# Finding the pressure that gives LuTaO4 (P-4m2) a chosen minimum direct gap

At what pressure does LuTaO4 (P-4m2) reach a minimum direct gap of 2.66 eV, to within 0.03 eV? Calculations with PBE in ABINIT answer this. Structures were not relaxed in these runs but taken from a prior relaxation with PBEsol. The set of possible runs is fixed: 0, 5, 10 and 15 GPa.

Starting at 0 GPa, the result is 2.79 eV.

The first setting tried sits at the edge of the range, and the result was too high. Only settings on one side are left to try. 10 GPa comes next and yields 2.75 eV.

The direction was right but the step too short. A run further on, at 15 GPa, gives 2.61 eV.

No setting meets the tolerance. The target of 2.66 eV lies between the results for 10 GPa and 15 GPa, which are neighbours among the available settings, but neither is close enough. The nearer of the two is 15 GPa, at 2.61 eV. A straight line between the two results reaches the target at about 13.2 GPa.

All of the runs above are collected in the following table, in the order in which they were made.

```
pressure (GPa)  minimum direct gap (eV)
0                                  2.79
10                                 2.75
15                                 2.61
```